For 17 silicon-doped crystals, the task is to find one whose substitution energy equals 4.92 eV within 0.20 eV, by calculating the substitution energy of single candidates in SevenNet 0.13.0 with SevenNet-l3i5. The table below lists the change in volume per atom of the candidates, as determined in earlier calculations.

\begin{tabular}{lrrr}
\hline
candidate & crystal structure & defect & change in volume (\%) \\
\hline
Ge & P6\_3/mmc & Si-doped, cell of 36 atoms & -0.49 \\
AlBO3 & R-3c & Si-doped, cell of 40 atoms & 1.70 \\
NbAl6Mo & P4/mmm & Si-doped, cell of 32 atoms & -0.32 \\
YScAlInO6 & R3 & Si-doped, cell of 40 atoms & -0.57 \\
YAl3 & P6\_3/mmc & Si-doped, cell of 24 atoms & -1.15 \\
AlBN2 & P-4m2 & Si-doped, cell of 32 atoms & -0.72 \\
AlGaInP3 & P3m1 & Si-doped, cell of 36 atoms & -0.56 \\
Sc2Ge2O7 & C2/m & Si-doped, cell of 33 atoms & -1.58 \\
TiAl6Mo & P4/mmm & Si-doped, cell of 32 atoms & -0.78 \\
C & diamond & Si-doped, cell of 54 atoms & 2.30 \\
AlFeCo2 & Heusler & Si-doped, cell of 32 atoms & -0.71 \\
NiPdGe & P4/nmm & Si-doped, cell of 24 atoms & -0.97 \\
AlCuTe2 & I-42d & Si-doped, cell of 32 atoms & -0.35 \\
YSc4N5 & R-3m & Si-doped, cell of 30 atoms & 3.86 \\
Al3InAs4 & I4/mmm & Si-doped, cell of 32 atoms & -0.42 \\
Al6Sb3AsP2 & Cm & Si-doped, cell of 48 atoms & 0.07 \\
Al2O3 & R-3c & Si-doped, cell of 40 atoms & 0.07 \\
\hline
\end{tabular}

In earlier results for silicon-doped crystals, the change in volume per atom and the substitution energy mostly rise together: a larger change in volume per atom goes with a higher substitution energy. This trend is used in selecting the next candidate.

1. A first calculation for Si-doped Al6Sb3AsP2 gave a substitution energy of 1.37 eV.
2. As the last result is too low, Si-doped C, with a larger change in volume per atom (2.30 %), was calculated next and gave 4.98 eV.

The value falls within the tolerance, so the search was stopped at this crystal.